For PtMo (Pmma), the strain along [001] under uniaxial stress giving a uniaxial stress of -4.29 GPa within 0.40 GPa is located with r2SCAN calculations in the unnamed plane-wave code. The accessible settings are limited to -1, -0.5, +0.5 and +1 %.

The first run, at -0.5 %, gives -2.13 GPa.

The current value is too high, and more stretching needs more tensile stress. Accordingly, -1 % is tried next and yields -4.33 GPa.

The result matches the target of -4.29 GPa within tolerance, and no further runs are needed.

Exactly -4.29 GPa corresponds, by interpolation between runs, to about -0.991 %.